At which pressure does the lattice parameter c of HgCdSe2 (P3m1) come to 7.1092 Å, within 0.0090 Å? This is determined with MACE-MPA-0 in MACE. Computations were restricted to 0, 1, 2, 3 and 4 GPa.

At 0 GPa, the first run yields 7.2076 Å.

The value so far is too high. Since pressure usually shortens the lattice parameters, the next setting is 2 GPa, which gives 7.1073 Å.

The result matches the target of 7.1092 Å within tolerance, and no further runs are needed.